## Searching among films that contain sodium for a crystal with a given band gap

I want to find, among 10 films that contain sodium, one with a band gap of 1.350 eV within 0.200 eV. Each candidate is calculated separately with PBE in Quantum ESPRESSO.

Earlier calculations give the mean nearest-neighbour distance of each candidate, as listed below.

```
candidate         crystal structure                     film  mean nearest-neighbour distance (Å)
NaBr(001)                 rock salt                   12.1 Å                                2.984
Na3Sb(0001)                P6_3/mmc                   14.3 Å                                3.123
NaHg(001)                      Cmcm                    8.0 Å                                3.140
NaAgO(110)             half-Heusler                    4.0 Å                                2.130
NaCrSeS(11-20)                  R3m                    3.7 Å                                2.466
Na3Li3Sb2(11-20)               P3m1                   12.7 Å                                2.914
RbNaTiF6(110)                 F-43m                   12.0 Å                                2.040
Na2Au2TeSe(010)                Amm2                    9.3 Å                                2.680
Na2HgO2(110)                 I4/mmm                    4.9 Å                                2.126
Na3In2Hg4(10-10)                  –  14 Å, In at the surface                                3.098
```

Earlier results for films that contain sodium show that those with a larger mean nearest-neighbour distance mostly have a smaller band gap. I use this to choose the next candidate. The first candidate is Na3In2Hg4(10-10). Its band gap is 0.000 eV. The result is below the target. Next I try Na2Au2TeSe(010), whose mean nearest-neighbour distance is smaller (2.680 Å), and obtain 1.984 eV. A straight line through the last two results puts the target at a mean nearest-neighbour distance of about 2.814 Å. Of the crystals left, Na3Li3Sb2(11-20) comes nearest (2.914 Å), and it gives 0.748 eV. I made three runs in total. Taken together with the guiding rule, they narrow the mean nearest-neighbour distance of the wanted crystal to the range between 2.680 Å and 2.914 Å. Among the candidates still untried, none has a mean nearest-neighbour distance there, so I end the search without a result. The closest value was 0.748 eV, for Na3Li3Sb2(11-20).